At which biaxial strain in the (001) plane does the density of Al3GaSb2As2 (Cmm2) come to 4.336 g/cm³, within 0.008 g/cm³? This question is addressed by LDA calculations performed with CP2K 2026.2. Runs are available exclusively at 0, +1.2, +2.4 and +3.6 %, and no intermediate settings were examined.

The search begins at 0 %, where the value is 4.486 g/cm³. The result to date is too high. It is established that stretching a crystal usually lowers its density, so the search continues with +2.4 %, for which a value of 4.379 g/cm³ is obtained. A linear estimate from the two latest runs gives approximately +3.4 %. Running at the nearest available setting, +3.6 %, yields 4.332 g/cm³. The result agrees with 4.336 g/cm³ to within the tolerance, so the search ends here, after three runs in total.